Finding the biaxial strain in the (001) plane that gives AlGaCu2O4 (C2/m) the wanted band gap

This search concerns AlGaCu2O4 (C2/m). We want the biaxial strain in the (001) plane at which its band gap is 1.308 eV, within 0.005 eV. All runs use PBE in Quantum ESPRESSO. You can run the calculation at -1.5, -1, -0.5 and 0 %, but at no other setting.

The first run is at 0 %. It gives 1.267 eV. The first setting was at the edge of the range. Its result is too low. The remaining settings all lie on one side of it. Next comes -1 %, which gives 1.343 eV.

A linear estimate from the last two runs gives about -0.54 %. The nearest setting available is -0.5 %. There we get 1.307 eV. The result is within the tolerance. The search is done.